Target: band gap of 2.12 eV for Hf2GeSnO8 (Immm), within 0.02 eV. Setting to vary: biaxial strain in the (001) plane. Calculations with PBE in FLEUR MaX-R8.1. The available settings are -2.4, -1.6, -0.8 and 0 %. Nothing in between can be run.

First run at 0 %: 1.86 eV.

Too low at the first run, which sat at the edge of the settings. So we can only go one way. The next run uses -1.6 %. Result: 2.12 eV. This meets the target of 2.12 eV. Done after two runs.